We want the share of Hf replaced by Mn at which HfNb2 (P-3m1) has a distance to the site's neighbours of 2.983 Å, give or take 0.001 Å, and find it with PBEsol in the unnamed plane-wave code. The set of possible runs is fixed: 0, 8.33, 16.67 and 25 %.

We start at 0 %, which gives 3.087 Å. The first setting tried sits at the edge of the range, and the result was too high. Only settings on one side are left to try. 16.67 % comes next and yields 2.981 Å. With the target bracketed by the runs at 0 % and 16.67 %, a run at 8.33 % in between follows. It gives 2.983 Å. This meets the target of 2.983 Å within the tolerance, so no further runs are needed.

The table below lists every run described above, in the order they were carried out.

```
share replaced (%)  mean distance to neighbours (Å)
0                                             3.087
16.67                                         2.981
8.33                                          2.983
```